# Strain along [010] under uniaxial stress and the volume per atom of AlBN2 (Imm2)

The aim of this series of runs is to find the strain along [010] under uniaxial stress at which the volume per atom of AlBN2 (Imm2) reaches 9.53 Å³, within 0.01 Å³. Each run is a PBE+D3(BJ) calculation in the unnamed plane-wave code. Calculations in this data set can be run only at -0.8, 0, +0.8 and +1.6 %, and no intermediate settings are available.

A first calculation at +1.6 % returns 9.74 Å³.

The result up to here was too high. Given that stretching a crystal usually gives it more volume, the appropriate next setting was 0 %, and it gave 9.60 Å³.

Drawing a straight line through the two most recent results puts the target at about -0.80 %. The closest setting that can be used is -0.8 %, which gives 9.53 Å³.

With this the search was complete, since the result is within the tolerance.